For TiVP2S6 (single layer), the biaxial strain in its plane giving a maximum atomic spin moment of 1.31 μB within 0.01 μB is searched for, using LDA as implemented in VASP 6.6.1. The settings considered here are restricted to -1.6, -0.8, 0, +0.8 and +1.6 %.

The search is begun at 0 %, where 1.34 μB is found. Since the value is too high and the direction of change is not yet known, a second calculation is carried out at +0.8 %, yielding 1.39 μB.

From a straight line through the two most recent results, the target is expected at about −0.48 %. The run is made at −0.8 %, the nearest available setting, and gives 1.29 μB. No setting was found that meets the target. The results for −0.8 % and 0 %, which are adjacent, enclose 1.31 μB, yet both lie outside the tolerance. The nearest value, 1.29 μB, is obtained with −0.8 %, and a straight line between the two results reaches the target at roughly −0.48 %.

A complete list of the runs, arranged chronologically, is given in the following table.

| strain (%) | max. spin moment of an atom (μB) |
|---|---|
| 0 | 1.34 |
| 0.8 | 1.39 |
| −0.8 | 1.29 |